### Finding the pressure at which ZnTe (wurtzite) reaches a target minimum optical phonon frequency

To locate the pressure at which ZnTe (wurtzite) attains a minimum optical phonon frequency of 36.75 cm⁻¹ within 0.90 cm⁻¹, we performed PBEsol calculations in VASP 6.6.1 at several settings. Within the present set of calculations, the setting can take only the values 0, 1.5, 3 and 6 GPa, and values in between are not accessible.

At 6 GPa, the starting point of the search, the result is 26.19 cm⁻¹. The extreme setting used in the first run produced a value that was too low, which leaves only one side of the range open. The run with 1.5 GPa follows and gives 36.88 cm⁻¹. The search thus ends at 1.5 GPa, where the value of 36.88 cm⁻¹ agrees with the target within the tolerance. It took two runs. From interpolation between the runs, a value of exactly 36.75 cm⁻¹ corresponds to a setting of about 1.55 GPa.